In this part I wanted to find out at which biaxial strain in the (001) plane the mean nearest-neighbour distance of Ba2SnPbO6 (P4/mmm) reaches 2.2547 Å, within 0.0030 Å. To answer this I ran calculations with PET-OMAD-S in UPET. Only -3, -1.5, 0, +1.5 and +3 % could be used as settings in my runs.

For a starting point I chose 0 %. This gave 2.2490 Å.

Because stretching a crystal usually moves its atoms apart, and my value was too low, I tried +3 % next and obtained 2.2761 Å.

Because the target fell between the values at 0 % and +3 %, I picked +1.5 % as a point in between, which gave 2.2629 Å.

I found no setting that works. The neighbouring settings 0 % and +1.5 % give results on either side of 2.2547 Å, yet both are outside the tolerance. Of the two, 0 % comes closest with 2.2490 Å, and a linear estimate puts the target at about +0.6 %.